Searching crystals with the half-Heusler structure for a wanted longitudinal speed of sound

Out of 10 crystals with the half-Heusler structure, which one has a longitudinal speed of sound of 3.652 km/s (within 0.080 km/s)? To find out, we calculated the longitudinal speed of sound for the candidates one after the other, using r2SCAN in VASP 6.6.1.

From earlier calculations we already know the volume per atom for every candidate. These values are shown here:

| candidate | volume per atom (Å³) |
|---|---|
| YPdBi | 24.964 |
| LuNiBi | 21.452 |
| TaFeSb | 17.258 |
| GdNiBi | 22.840 |
| VFeSb | 15.880 |
| NbFeSb | 17.318 |
| InNiSb | 20.081 |
| LaPtSb | 26.619 |
| LuNiSb | 20.180 |
| LuNiP | 16.539 |

Earlier results for crystals with the half-Heusler structure show that those with a larger volume per atom mostly have a lower longitudinal speed of sound. We used this to guide which candidate to try. The first candidate is LuNiSb, and its longitudinal speed of sound comes out as 4.503 km/s. Since this is too high, the next candidate should have a larger volume per atom. We chose YPdBi (24.964 Å³) and got 3.967 km/s. This is too high, so next we tried a crystal with a larger volume per atom: LaPtSb, whose volume per atom is 26.619 Å³. It gives 3.700 km/s. This matches 3.652 km/s within the tolerance, so the search is over.